The task is to locate the biaxial strain in the (0001) plane at which ZnS (wurtzite) reaches a band gap of 2.10 eV, with a tolerance of 0.02 eV. Calculations were done with LDA in VASP 6.6.1. Only the following settings can be checked: 0, +0.75, +1.5 and +2.25 %.

First, at 0 %: 2.20 eV. Run one was made at the end of the range and returned too high a value. That leaves settings on one side only. +1.5 % comes next and gives 2.15 eV. The last step went the right way but not far enough, so +2.25 %, further on, is next. It gives 2.07 eV. No available setting meets the target. Neighbours +1.5 % and +2.25 % bracket 2.10 eV, yet both miss the tolerance. Closest: +2.25 %, at 2.07 eV. Linear interpolation puts the target at about +1.97 %.